At which share of Si replaced by C does Si (diamond) have a mean nearest-neighbour distance of 1.622 Å? Tolerance 0.030 Å. Runs use Tersoff in LAMMPS. Settings are limited to 0, 25, 62.5, 87.5 and 100 %. Other values cannot be run.

Run 1, at 62.5 %, gives 1.748 Å. Too high. One run does not show which way to go. Second run at 87.5 %: 1.619 Å. Close enough to 1.622 Å. Search done after two runs. Interpolation puts exactly 1.622 Å at roughly 86.9 %.